### Crystals of three elements: locating a target band gap

Which of 13 crystals of three elements has a band gap of 3.1 eV, within 0.1 eV? Candidates are calculated one after another with r2SCANh in VASP. Relaxed structures served as input, obtained beforehand with r2SCAN. The mean atomic mass of each candidate is already known:

```
candidate         structure  mean atomic mass (u)
CaTiO3     cubic perovskite                 27.19
ScGa2N3                Immm                 37.74
Ga3SbAs2               Imm2                 80.13
NbVO5                    Cc                 31.98
AgSbO3                  R-3                 55.53
Ag2SnTe3             Cmc2_1                119.54
Na2HgI4               P-42m                107.74
Rb2ZrCl6              Fm-3m                 52.76
ScAlN2               P4/mmm                 24.99
VCu3O4                I-42m                 38.20
TlAgTe                 Pnma                146.62
GaIn5As6                 Cm                 91.11
CdHgO2                 R-3m                 86.25
```

Earlier results for crystals of three elements show that those with a higher mean atomic mass mostly have a smaller band gap. This guides the choice among the candidates.

1. ScGa2N3 comes first. Its band gap is 2.8 eV.
2. Since the result falls short of the target, CaTiO3 follows, its mean atomic mass being lower at 27.19 u. The result is 3.2 eV.

With this result, the crystal sought has been found, and the search stops after two runs.